The search concerns which of 15 crystals that contain ruthenium has a mean nearest-neighbour distance of 2.3869 Å to within 0.0200 Å. Candidates are evaluated one by one using TPSS in VASP.

The candidates are listed below together with their known mean atomic masses.

| candidate | structure | mean atomic mass (u) |
|---|---|---|
| AlGaRu2 | Heusler | 75 |
| RuSi | P2_13 | 65 |
| NbRu | CsCl type | 97 |
| TiRuBi2O6 | C2/m | 66 |
| TaRuSb | half-Heusler | 135 |
| TiRu | CsCl type | 74 |
| CaRu2As2 | I4/mmm | 78 |
| Al2Ru | I4/mmm | 52 |
| RuSi | CsCl type | 65 |
| LiRuN | P6_3mc | 41 |
| VRu | CsCl type | 76 |
| CoRu | CsCl type | 80 |
| NiRu5 | P-6m2 | 94 |
| K2ZrRuO6 | Fm-3m | 37 |
| Sr2TiRuO6 | P4/mmm | 42 |

Among crystals that contain ruthenium, a larger mean nearest-neighbour distance has mostly been found together with a higher mean atomic mass in earlier work. The selection is guided accordingly.

Calculation of the first candidate, NbRu, gives 2.7436 Å.

The value exceeds the target, so a candidate with a lower mean atomic mass is chosen. For RuSi (P2_13) (65 u), 2.3955 Å is obtained.

The target of 2.3869 Å is thus met by this crystal, and no further candidates were examined.